Our aim was to locate the biaxial strain in the (10-10) plane at which TaNbMoP3 (R3) has a mean nearest-neighbour distance of 2.497 Å, allowing a deviation of 0.001 Å, and we did this through a series of SevenNet-0 calculations in SevenNet 0.13.0. The calculations could only be carried out at -1.6, -0.8, 0, +0.8 and +1.6 %, so the answer has to be read from these settings.

At -0.8 %, the first calculation returned 2.506 Å.

Since stretching a crystal usually moves its atoms apart, and the value found so far was too high, the search shifted to -1.6 %, where the result was 2.497 Å.

This lies within the tolerance, so the search ended here after two runs.